**Search over biaxial strain in the (0001) plane for a chosen minimum optical phonon frequency of ZrN (NiAs type)**

I want the biaxial strain in the (0001) plane at which ZrN (NiAs type) has a minimum optical phonon frequency of 184.99 cm⁻¹, to within 1.00 cm⁻¹. The runs are PBEsol calculations in VASP 6.6.1. The settings available to me are -4.5, -3, -1.5 and 0 %, and no others.

First run at 0 %: 182.35 cm⁻¹. With the first run at an end of the range and its value too low, only settings on one side remain. I tried -1.5 % and got 189.17 cm⁻¹. No setting reaches 184.99 cm⁻¹ within the tolerance. The neighbouring settings -1.5 % and 0 % give results on either side of it, but neither is close enough. The closest is 0 %, at 182.35 cm⁻¹. A straight line between the two results reaches 184.99 cm⁻¹ at about -0.6 %.